## Exercise: setting the lattice parameter a of In3Se2S (single layer) by changing the share of Se replaced by Te

Here the task is to tune the share of Se replaced by Te until the lattice parameter a of In3Se2S (single layer) is 3.99 Å, within 0.01 Å. The runs are done with PET-OMAD-S in UPET. In this exercise, calculations are limited to 0, 25, 50, 75 and 100 %.

Our first run is at 0 %. The result is 3.96 Å.

With 25 %, the next run gives 4.01 Å. This is the only direction left, because the first run used the last setting at one end of the range and its value was too low.

The search ends without a match. The target of 3.99 Å lies between the results for 0 % and 25 %, which are neighbours among the available settings, and both miss the tolerance. Of the two, 25 % comes closest with 4.01 Å. Drawing a straight line between them puts the target at about 15 %.